The thickness of a film with (001) faces at which the surface energy of MgGeO3 (C2/m) reaches 0.961 J/m², within 0.010 J/m², is sought here by calculations with PBE in VASP 6.6.1. The settings considered here are restricted to 5.7, 11.5, 17.2 and 22.9 Å.

Starting at 22.9 Å, the calculation gives 1.227 J/m². The first calculation used the setting at one end of the range and gave a value above the target. The search was accordingly restricted to the remaining side, where 11.5 Å yielded 1.223 J/m². Since the target was approached but not reached, the setting is moved further, to 5.7 Å, resulting in 0.961 J/m². The target is thus reached within the tolerance, and the search was completed after three runs.